I looked for a lattice thermal conductivity at 300 K of 11.99 W/(m K), within 0.50 W/(m K), among 11 crystals that contain lithium. Each candidate was calculated in turn, using PET-OMAD-S in UPET.

Each candidate's mean atomic mass was already available:

| candidate | mean atomic mass (u) |
|---|---|
| CaLi2SiO4 (I-42m) | 18.25 |
| Li2S (antifluorite) | 15.31 |
| Li2MoO4 (spinel) | 24.83 |
| CaLi2GeO4 (I-42m) | 23.82 |
| LiBeP (P4/nmm) | 15.64 |
| KLiCdTe2 (I-4m2) | 82.73 |
| KLiTe (P4/nmm) | 57.88 |
| LiGeBO4 (I-4) | 22.05 |
| CsLiS (P4/nmm) | 57.30 |
| CsLiTe (P4/nmm) | 89.15 |
| LiCuO2 (C2/m) | 25.62 |

For crystals that contain lithium, earlier results show a clear trend. A higher mean atomic mass usually means a lower lattice thermal conductivity at 300 K. So I picked candidates with that in mind. CaLi2SiO4 came first, with a result of 6.56 W/(m K). Too low. Next was Li2S, with a lower mean atomic mass of 15.31 u. The result was 11.71 W/(m K). That matches 11.99 W/(m K) within the tolerance. This is the one. It took two runs.